I wanted to find the biaxial strain in the (100) plane at which SnO2 (rutile) has a minimum direct gap of 1.602 eV (tolerance 0.010 eV), so I ran the unnamed code with r2SCAN at several settings. The settings available to me are -0.75, 0, +0.75 and +1.5 %, and nothing in between.

My first run, at 0 %, gave 1.768 eV. Since the value was too high and one run says nothing about the direction, I checked -0.75 % too and found 1.857 eV.

Following a straight line through the last two results, I expected the target near +1.40 %. So I tried +1.5 %, the nearest setting, and got 1.601 eV. This meets the target of 1.602 eV within the tolerance, and I ended the search after three runs.